It was to be determined which of 11 crystals that contain arsenic has a Debye temperature of 480.13 K within 10.00 K. Candidates were calculated one after the other using UPET at the PET-OMat-S level.

For each candidate, the mean nearest-neighbour distance was determined in earlier calculations. These values are listed in the following table.

| candidate | structure | mean nearest-neighbour distance (Å) |
|---|---|---|
| B5SbAs3P | R3m | 2.066 |
| Al5Sb2As2P | Cm | 2.494 |
| Al4Sb3As | P3m1 | 2.615 |
| In2CdSiAs4 | I-42m | 2.505 |
| BaHfAs2 | R-3m | 2.900 |
| AlGa2SbAs2 | I-4m2 | 2.534 |
| GaBAsP | Pmm2 | 2.161 |
| AlIn3Bi2As2 | Cm | 2.669 |
| AlBAsN | Pmm2 | 1.824 |
| InAs | Pa-3 | 2.652 |
| ZnSiSbAs | I2_12_12_1 | 2.494 |

Among crystals that contain arsenic, a larger mean nearest-neighbour distance has mostly been found together with a lower Debye temperature in earlier results. The choice of the next candidate is guided by this.

In2CdSiAs4 was calculated first, yielding a Debye temperature of 257.43 K.

The value falls short of the target. Accordingly, GaBAsP, whose mean nearest-neighbour distance is smaller at 2.161 Å, was calculated next and yielded 483.61 K.

This crystal meets the tolerance and is recorded as the result of the search, which required two runs.